Goal: the biaxial strain in the (001) plane at which LaMgNi4 (F-43m) has a volume per atom of 14.351 Å³, within 0.040 Å³. Calculations with PBEsol in VASP. Choice of setting is restricted to -3, -1.5, 0, +1.5 and +3 %.

At 0 % the result is 14.454 Å³.

The result so far is too high, and stretching a crystal usually gives it more volume. -3 % is therefore next and gives 14.088 Å³.

By a linear estimate the target lies at about -0.8 %. Next run at -1.5 %, the nearest setting: 14.270 Å³.

The search ends with no setting in tolerance. The results for the neighbouring settings -1.5 % and 0 % bracket the target of 14.351 Å³. -1.5 % comes closest, at 14.270 Å³. Interpolating linearly between them gives about -0.8 %.